**Finding a crystal with the wanted formation energy among crystals that contain tin**

Which of 16 crystals that contain tin has a formation energy of -1.6970 eV/atom, within 0.1000 eV/atom? We calculate the formation energy one candidate at a time with TPSS in VASP 6.6.1. For each candidate, we already know the volume per atom from previous calculations. The table collects these values.

```
candidate	volume per atom (Å³)
Ca2Sn (antifluorite)	36.15
Sr3Zr2SnO9 (P4/mmm)	14.21
BaCaSn2O6 (Amm2)	13.94
SnPb3Se4 (Pm-3m)	29.22
Cd2SnPb2S5 (R3m)	23.72
In4Au3Sn2 (P3m1)	24.51
Sr3Ti2SnO9 (P4/mmm)	12.68
Hg2Sn (antifluorite)	28.47
SnO2 (Pbca)	13.07
Sn3SeS2 (I4/mmm)	25.48
Sn2SeS (P4/mmm)	26.09
Au3Sn (Fm-3m)	19.14
ZnSnO3 (R3c)	11.47
SnSiO4 (Pc)	16.21
ScTaSn2O6 (Fm-3m)	13.43
BaSrTiSnO6 (Pmm2)	13.29
```

Earlier results for crystals that contain tin show that those with a larger volume per atom mostly have a higher formation energy. We use this to guide the choice. The first candidate is Ca2Sn, and its formation energy comes out as -0.6412 eV/atom. Since the value is too high, we try SnPb3Se4, which has a smaller volume per atom (29.22 Å³). It gives -0.5515 eV/atom. The result for SnPb3Se4 moves away from the target, against the rule of thumb, so the volume per atom does not decide everything. Since the value is too high, we try Au3Sn, which has a smaller volume per atom (19.14 Å³). It gives -0.0623 eV/atom. The result for Au3Sn runs against the rule of thumb, so other factors besides the volume per atom play a part. We need a lower result, so we take ZnSnO3, with a smaller volume per atom of 11.47 Å³. The calculation gives -1.6428 eV/atom. That makes this crystal the one we want, and we stop here.